Which of 9 crystals that contain tellurium has a maximum zone-centre phonon frequency without LO shift of 381 cm⁻¹, within 8 cm⁻¹? We calculate the maximum zone-centre phonon frequency without LO shift for one candidate at a time, with r2SCAN in the unnamed plane-wave code.

We already know the mean atomic mass for each candidate:

| candidate | mean atomic mass (u) |
|---|---|
| LiGaTe2 (R3m) | 82.97 |
| CdPbTeSe (R3m) | 131.55 |
| AgInTe2 (I-42d) | 119.47 |
| LiTaCu2Te4 (P-42m) | 103.17 |
| Mn2GaAgTe4 (I-42m) | 99.73 |
| KNaGa2Te4 (I422) | 88.99 |
| ZnCdTeSe (Pmm2) | 96.09 |
| Sc2Ag2TeSe3 (Fmm2) | 83.77 |
| InMo3Te3 (P6_3/m) | 112.21 |

We draw on earlier results for crystals that contain tellurium. In these, a higher mean atomic mass mostly means a lower maximum zone-centre phonon frequency without LO shift. That steers the choice. AgInTe2 goes first. It gives 164 cm⁻¹. The result lies below the target. The next candidate needs a lower mean atomic mass. We take LiGaTe2 (82.97 u) and get 384 cm⁻¹. This is the crystal we are looking for, so the search ends.